Among 12 crystals of space group R-3, a crystal with a Debye temperature of 611.77 K, to within 9.00 K, was sought. Candidates were calculated one after another with rigid-ion Morse, using LAMMPS 22 Jul 2025.

The table below gives the mean nearest-neighbour distance of every candidate, as known from previous calculations.

```
candidate     mean nearest-neighbour distance (Å)
SiSn3O8                                    1.9234
Al2O3                                      1.7688
MgSiO3                                     1.7578
Li8GeO6                                    1.9489
MgGeO3                                     1.8793
Sc2O3                                      2.0755
ZrNiO3                                     2.0697
ZrSn3O8                                    2.0769
Ba2Zr2Ge3O12                               1.9590
MgSnO3                                     2.0207
ZnGeO3                                     1.8732
Mg2TiSiO6                                  1.8488
```

Among crystals of space group R-3, a larger mean nearest-neighbour distance had been found mostly to go with a lower Debye temperature in earlier results. The search made use of this trend.

1. Ba2Zr2Ge3O12 was calculated first, and its Debye temperature was found to be 434.36 K.
2. The value lay below the target, so the search moved to a smaller mean nearest-neighbour distance. For Al2O3, with 1.7688 Å, the calculation gave 890.69 K.
3. A straight line through the last two results put the target at a mean nearest-neighbour distance of about 1.8851 Å. Of the candidates left, MgGeO3 came nearest, at 1.8793 Å, and it gave 670.87 K.
4. By a linear estimate from the two latest results, the target corresponds to a mean nearest-neighbour distance of about 1.9090 Å. The closest remaining candidate, SiSn3O8 at 1.9234 Å, yielded 616.19 K.

The crystal was therefore the one sought, and the search concluded.